The task is to find the pressure giving Si3Ge2 (Cm) a volume per atom of 20.450 Å³, to within 0.040 Å³. Runs are done with Tersoff in LAMMPS. The available settings are limited to 0, 1, 2 and 3 GPa.

At 1 GPa, the first run gives 20.787 Å³. So far the result is too high, and pressure lowers the volume per atom. The search therefore moves to 2 GPa, giving 20.569 Å³. A linear estimate from the last two runs puts the target near 2.5 GPa. We run at 3 GPa, the closest available setting, and get 20.363 Å³. No setting meets the target. 2 GPa and 3 GPa are neighbours and bracket 20.450 Å³, yet both miss the tolerance. Closest: 3 GPa, at 20.363 Å³. Linear interpolation places the target near 2.6 GPa.